**A target minimum direct gap among crystals that contain silicon**

The question is which of 11 crystals that contain silicon reaches a minimum direct gap of 4.381 eV, to within 0.200 eV. Each candidate is calculated separately with HSE06, using VASP. The table below lists the mean nearest-neighbour distance for each candidate. These values come from earlier calculations.

```
candidate  structure  mean nearest-neighbour distance (Å)
CuSiSbS          R3m                                2.291
Si7Ge           Pmm2                                2.356
SiSn            Pmma                                2.519
SiC           P6_3mc                                1.880
SiPb6O8        F-43m                                1.995
CuSiAsS          R3m                                2.219
SiGe           P-3m1                                2.384
SiSn           P-3m1                                2.533
Si3Ge3N8          R3                                1.758
SrAu2SiS4       I222                                2.300
LiInSi2O6       C2/c                                1.703
```

The choice is guided by earlier results for crystals that contain silicon. In these, the crystals with a larger mean nearest-neighbour distance mostly have a smaller minimum direct gap. The first calculation is for SiSn (Pmma) and gives 0.273 eV. To raise the result, we choose a smaller mean nearest-neighbour distance. The candidate SiC (1.880 Å) gives 4.413 eV. The value is within the tolerance. This crystal is therefore the one sought, and the search ends after two runs.